Finding the thickness of a film with (100) faces at which Si2GeC (Pmn2_1) reaches a target surface energy

We sought the thickness of a film with (100) faces at which the surface energy of Si2GeC (Pmn2_1) reaches 1.43 J/m², within 0.02 J/m², using PBEsol calculations in Quantum ESPRESSO. Only the settings 5.1, 6.8, 8.5 and 10.2 Å are accessible in the present set of runs.

Starting from 10.2 Å, we obtain 1.08 J/m². 6.8 Å was tried next, because the first run, made at the end of the range of settings, gave a value that was too low and left candidates on one side only. It gave 1.27 J/m². Moving further in the same direction, to 5.1 Å, yields 1.42 J/m². Since this result is within the tolerance, no further runs were needed. In total, the search took three runs.